### Finding a target minimum direct gap among films that contain indium

We looked for a crystal among 10 films that contain indium whose minimum direct gap is 1.608 eV, within 0.060 eV, calculating one candidate at a time using PBE in SIESTA.

Previous calculations already provide the mean nearest-neighbour distance for all candidates. They are collected in the table.

```
candidate	crystal structure	film	mean nearest-neighbour distance (Å)
In2O3(0001)	R-3c	7.4 Å	2.108
InP(110)	zinc blende	6.3 Å	2.580
InN(110)	zinc blende	3.5 Å	2.099
GaInS3(010)	Cm	7.6 Å	2.350
InCl(001)	–	9 Å, In at the surface	2.871
TaInO4(001)	–	8 Å, O at the surface	1.946
In2Si2O7(110)	C2/m	10.5 Å	1.750
GaInAsN(11-20)	P3m1	7.6 Å	2.118
InTe(100)	I4/mcm	8.6 Å	3.019
In3Sb2As(100)	I-4m2	9.2 Å	2.786
```

Within films that contain indium, the mean nearest-neighbour distance and the minimum direct gap have mostly moved in opposite directions in earlier results: a larger mean nearest-neighbour distance, a smaller minimum direct gap. That helps decide where to look. Starting with In3Sb2As(100), the calculated minimum direct gap is 0.637 eV. The value falls short, which points to a crystal with a smaller mean nearest-neighbour distance. Next is In2O3(0001) (2.108 Å), giving 1.591 eV. At 1.591 eV, the In2O3(0001) result meets the target, and two runs were needed in all.